Which of 12 crystals that contain chromium has a volume per atom of 12.6 Å³, within 0.2 Å³? The volume per atom is calculated for one candidate at a time, with PBEsol in the unnamed code.

The table lists the known mean atomic mass of each candidate:

| candidate | structure | mean atomic mass (u) |
|---|---|---|
| Cr2As | P4/nmm | 59.64 |
| Cr3As | I4/mmm | 57.73 |
| Cr2C | P-3m1 | 38.67 |
| CuCrO2 | R-3m | 36.88 |
| Cr2FeS4 | spinel | 41.15 |
| CrAgO2 | R-3m | 47.97 |
| CrN | Pmmn | 33.00 |
| CrMo3 | Cu3Au type | 84.96 |
| AlCr3B4 | Pmmm | 28.28 |
| Cr2AlC | P6_3/mmc | 35.75 |
| KCrF3 | P4/mmm | 29.62 |
| CrO2 | rutile | 28.00 |

The choice is guided by earlier results. In crystals that contain chromium, a higher mean atomic mass mostly comes with a larger volume per atom.

For Cr2C, the first candidate, the calculation gives 9.5 Å³.

Too low. We move to a higher mean atomic mass and pick Cr2As (59.64 u). The result is 12.7 Å³.

Close enough. This is the crystal with a result near 12.6 Å³, and no more candidates are needed.